At what pressure does Ni6Cu2PdSn3 (P-3m1) reach a lattice parameter c of 10.329 Å, to within 0.007 Å? Calculations with PET-MAD-S 1.6 in UPET can settle this. For this one, runs can be done at 0, 1.5, 3, 4.5 and 6 GPa and nowhere in between.

I started at 0 GPa, which gives 10.365 Å.
The value so far is too high. Since pressure usually shortens the lattice parameters, the next setting to try is 3 GPa, and that gives 10.296 Å.
A linear estimate from the last two runs says about 1.6 GPa. So the next run is at 1.5 GPa, the nearest available, giving 10.330 Å.
The result is within the tolerance around the target, which ends the search after three runs.

The table below lists every run from above in the order it was carried out.

```
pressure (GPa),c (Å)
0,10.365
3,10.296
1.5,10.330
```